Calculations with PBEsol in VASP are used to find the share of Zn replaced by Be at which the Poisson's ratio of ZnSe (zinc blende) comes to 0.2825, allowing a deviation of 0.0030. The available settings are restricted to 0, 25, 50, 75 and 100 %, and no intermediate values can be computed.

Starting at 100 %, one obtains 0.2244.
The search began at a setting at the edge of the range, where the value proved too low. This leaves settings on a single side, of which 75 % comes next. Its result is 0.2530.
According to a straight line through the last two points, the target lies at about 49 %. Of the available settings, 50 % is nearest. It yields 0.2758.
The last step went in the right direction but not far enough. The next run, at 25 %, gives 0.2908.
Between the adjacent settings 25 % and 50 % the result passes the target of 0.2825, yet neither falls within the tolerance. Interpolating linearly gives about 39 % as the point where the target would be reached. Of the two, 50 % comes closest, at 0.2758.